Matching a required minimum direct gap within a set of crystals of three elements

Calculations with PBEsol+D3(BJ) in GPAW are used to find which of 11 crystals of three elements has a minimum direct gap of 1.408 eV, within 0.100 eV. They are made for one candidate at a time. All crystal structures were first relaxed with a different method, namely PBE, and then used in these calculations.

For every candidate the mean atomic mass is already known, and the table below lists it.

| candidate | mean atomic mass (u) |
|---|---|
| In2Ge2O7 (C2/m) | 44.26 |
| Rb2SnO2 (P2_12_12_1) | 64.33 |
| BaSr3F8 (Pm-3m) | 46.01 |
| Cs6Cl4O (R-3c) | 86.84 |
| Ca2NF (R-3m) | 28.29 |
| Si2GeN4 (P2_1/m) | 26.40 |
| Al7GaN8 (Pm) | 23.17 |
| Zn2CdS3 (I-4m2) | 56.56 |
| AgSbS2 (C2/c) | 73.44 |
| AlInAs2 (R3m) | 72.91 |
| CsSnBr3 (cubic perovskite) | 98.27 |

In earlier results for crystals of three elements, the crystals whose mean atomic mass is higher mostly have a minimum direct gap that is smaller. This trend guides the choice.

For AlInAs2, the first candidate, the calculation gives a minimum direct gap of 0.299 eV. Too low. Following the rule of thumb, we choose Zn2CdS3, whose mean atomic mass of 56.56 u is lower, and find 1.426 eV. Its result lies within the tolerance of the target, so this is the crystal sought, found after two runs.